# How to find the strain along [1-100] under uniaxial stress that gives VWCN (P3m1) a wanted volume per atom

Using MACE-MPA-0 in MACE, we calculate the volume per atom of VWCN (P3m1) at several settings of the strain along [1-100] under uniaxial stress, looking for the one that gives 9.535 Å³ within 0.005 Å³. Runs are available at -1.6, -0.8, 0, +0.8 and +1.6 % and at no other settings.

A first calculation at -1.6 % yields 9.486 Å³. The result is too low, and stretching a crystal usually gives it more volume. Following that, we choose -0.8 % for the next run and obtain 9.509 Å³. A linear estimate from the last two runs points to about +0.10 %. The nearest setting available is 0 %, and there the result is 9.532 Å³. This is within the tolerance of the target, so the search ends here after three runs.